The search covers 16 crystals that contain lead. Target: an effective electron mass of 0.40 mₑ, within 0.03 mₑ. Each run is one r2SCAN calculation in VASP for one candidate. These calculations start from structures relaxed with r2SCAN+rVV10.

We already know the band gap of every candidate from earlier calculations. Here they are.

```
candidate,structure,band gap (eV)
Pb3SeO6,Cmcm,2.41
TaPb2BiO6,Pmm2,1.58
Pb3SO6,Cmcm,3.09
Pb4Bi4Te5Se5,Pm,0.87
Pb2OF2,C2/m,3.16
ZnPbS2,P3m1,1.00
HgPbS2,P3m1,1.00
SrPb3O4,Pm,2.22
SrPbO2,Pmc2_1,1.73
Sr3PbO4,Amm2,2.22
MgPbO2,P4mm,2.16
PbSnS2,P3m1,0.93
CdPbO2,P4mm,0.47
Ge3PbTe4,Pm,0.30
CdGePb2O4,I4mm,0.69
MgCdPb2O4,I4mm,0.60
```

We use a trend from earlier results. In crystals that contain lead, the effective electron mass is mostly larger when the band gap is larger. The first candidate is TaPb2BiO6. Its effective electron mass comes out at 0.54 mₑ. This is too high. So the next crystal should have a smaller band gap. We take ZnPbS2, with band gap 1.00 eV. It gives 0.45 mₑ. A straight line through the last two results puts the target at a band gap of about 0.68 eV. Of the remaining candidates, CdGePb2O4 comes nearest (0.69 eV). It gives 1.66 mₑ. For CdGePb2O4, the value moved the wrong way. The band gap alone does not decide the result. We continue. Since the result is too high, we choose a crystal with a smaller band gap. This is Ge3PbTe4, at 0.30 eV. Its result is 0.17 mₑ. From a straight line through the two most recent points, a band gap of about 0.36 eV is expected to meet the target. Among those left, CdPbO2 (0.47 eV) is nearest, and its result is 0.35 mₑ. Since the result is too low, we choose a crystal with a larger band gap. This is MgCdPb2O4, at 0.60 eV. Its result is 0.38 mₑ. The result is within the tolerance of the target. We have found the crystal.